**Searching over pressure for a target elastic constant C33 in LaC2 (I4/mmm)**

Here we search for one setting. What pressure brings the elastic constant C33 of LaC2 (I4/mmm) to 408.2 GPa? We accept any result within 7.0 GPa. The runs use UPET 0.3.1 with PET-OMAD-S. Keep in mind that we cannot pick any setting we like. Runs exist for 0, 2.5, 5, 7.5 and 10 GPa and nothing else.

First try: 0 GPa. This gives 317.2 GPa.

We started at the extreme setting. The value was too low. So we can only move in one direction, and 2.5 GPa comes next. It gives 357.3 GPa.

Fit a straight line to the last two points. The target falls at roughly 5.7 GPa. So we run at 5 GPa, the nearest setting. We get 382.8 GPa.

A linear estimate gives about 7.5 GPa. We pick 7.5 GPa, the closest available setting. The run gives 412.1 GPa.

That is within the tolerance, so the search ends.